Here we search for one setting. What pressure brings the minimum direct gap of Ca2GeO4 (I4/mmm) to 4.65 eV? We accept any result within 0.04 eV. The runs use Quantum ESPRESSO with PBEsol. Keep in mind that we cannot pick any setting we like. Runs exist for 0, 5, 10 and 15 GPa and nothing else.

Our starting point is 5 GPa. There the value is 4.10 eV. We are too low, and one point says nothing about the slope. Next we run at 0 GPa, and get 3.78 eV. A linear estimate from the last two runs puts the target near 13.6 GPa. We take the closest setting we have, 15 GPa. The result is 4.67 eV. The result lies within the tolerance. The search is over after three runs.